The question is which biaxial strain in the (001) plane gives Fe3RhN (Pm-3m) an in-plane stress of 1.1 GPa, allowing a deviation of 0.2 GPa. I answer it with MACE, at the MACE-MPA-0 level. Only the settings -1, -0.5, +0.5 and +1 % are open to calculation.

At +1 % the result is 2.4 GPa.
The value so far is too high. Since more stretching needs more tensile stress, I move to -0.5 %, which gives -1.3 GPa.
The linear estimate through the last two points is +0.47 %. Taking the nearest available setting, +0.5 %, I obtain 1.2 GPa.
This result lies close enough to 1.1 GPa, and the search ends after three runs.